Task: find the share of As replaced by Sb at which the volume per atom of BaPd2AsP (Cmm2) reached 21.32 Å³, within 0.09 Å³. Calculations were run with PBEsol in VASP. Runs were possible only at 0, 33.3, 66.7 and 100 %.

Run 1 was made at 0 % and gave 20.75 Å³. The first run had used a setting at one end of the range, and its result was too low. Only settings on one side were left, so 33.3 % came next. It gave 21.36 Å³. This result was close enough to the target of 21.32 Å³, within the tolerance, and the search was finished.